# Band gap across crystals that contain bismuth: search for a target value

This search looks through 11 crystals that contain bismuth for a band gap of 1.723 eV, within 0.080 eV. I ran PBE+D3(BJ) calculations in GPAW for one candidate after another. Before these calculations, I relaxed all structures with PBE. I list the candidates with their mean atomic mass, which was available before the search.

| candidate | structure | mean atomic mass (u) |
|---|---|---|
| KBiP2Se6 | P2_1 | 78.4 |
| BiSb7 | R3m | 132.7 |
| Ga3BiSbP | Imm2 | 95.1 |
| ZnCdBi4S8 | I-4 | 90.7 |
| RbBiP2Se6 | P2_1 | 83.0 |
| Ag3Bi2PS6 | P-3m1 | 80.4 |
| CsBiP2Se6 | P2_1 | 87.8 |
| NaBiP2Se6 | P2_1 | 76.8 |
| CsBiF6 | R-3 | 57.0 |
| HgBiO2 | P6_3/mmc | 110.4 |
| BiSbTe3 | Cc | 142.7 |

Among crystals that contain bismuth, earlier results indicate that a higher mean atomic mass usually comes with a smaller band gap. This tells me which candidate to try.

1. My first calculation was for Ga3BiSbP. It gave 0.000 eV.
2. To bring the value up, I picked CsBiF6, with a lower mean atomic mass (57.0 u), and got 3.030 eV.
3. From a straight line through the last two results, the target lies at a mean atomic mass of about 73.4 u. The run for NaBiP2Se6, the nearest remaining candidate at 76.8 u, gave 1.693 eV.

This is the crystal the search was meant to find, and no further candidates need checking.